## Selection from crystals that contain hydrogen by volume per atom

The aim was to find which of 15 crystals that contain hydrogen had a volume per atom of 19.9 Å³, within 0.7 Å³. The volume per atom was calculated for one candidate at a time with PBE in VASP. Each candidate's mean atomic mass, known beforehand, is given in the table below.

```
candidate                  mean atomic mass (u)
LiH2 (I4/m)                                 3.0
HfHCl3 (cubic perovskite)                  57.2
AlH5 (P-43m)                                5.3
CuH2 (P4bm)                                21.9
InH (P4/nmm)                               57.9
InH (rock salt)                            57.9
BaH2 (Pnma)                                46.4
CsB3H2 (R-3m)                              27.9
MoH5 (P-62m)                               16.8
Rb3H (Cu3Au type)                          64.4
Hf5H2 (I4/mmm)                            127.8
Lu3BeH3 (Pm-3m)                            76.7
In2SiH2 (P-6m2)                            51.9
TlH (P6_3/mmc)                            102.7
MnH4 (P-3m1)                               11.8
```

Previous results for crystals that contain hydrogen indicated that the volume per atom mostly rose with the mean atomic mass, those with a higher mean atomic mass having a larger volume per atom. The search followed this. The first candidate was AlH5, with a volume per atom of 6.8 Å³. Since the value fell short of the target, BaH2, with its higher mean atomic mass of 46.4 u, was taken next, giving 18.8 Å³. From the last two results, a linear estimate placed the target near a mean atomic mass of 50.2 u. The candidate closest to this, In2SiH2 with 51.9 u, gave 19.6 Å³. This one fell within the tolerance and was taken as the result of the search for 19.9 Å³.